We screen 12 crystals of three elements for an elastic constant C12 of 41.54 GPa, within 6.00 GPa, calculating one candidate after another with SevenNet-l3i5 in SevenNet 0.13.0.

The volume per atom of each candidate is known from earlier calculations:

```
candidate     structure  volume per atom (Å³)
ZnHgSe2            P3m1                 27.15
La2Zr2O7          Fd-3m                 14.69
CdPtSi     half-Heusler                 19.46
ScGaN2           P4/mmm                 10.85
Zr4SiO10           R-3m                 10.74
MnPtSb     half-Heusler                 20.18
Ta2VN3              R32                 10.37
NiIrGe           P4/nmm                 13.48
Mo2AlC            P-6m2                 13.41
V6AlP              Pm-3                 12.95
ZrNbO4             R-3m                 11.06
BaRuBi2          I4/mmm                 32.47
```

Earlier results for crystals of three elements show that those with a larger volume per atom mostly have a lower elastic constant C12, which guides the choice.

First, CdPtSi is calculated: 84.92 GPa. Since the value exceeds the target, ZnHgSe2 follows, with a larger volume per atom (27.15 Å³) and a result of 38.20 GPa. This lies within tolerance, so this crystal is the one sought.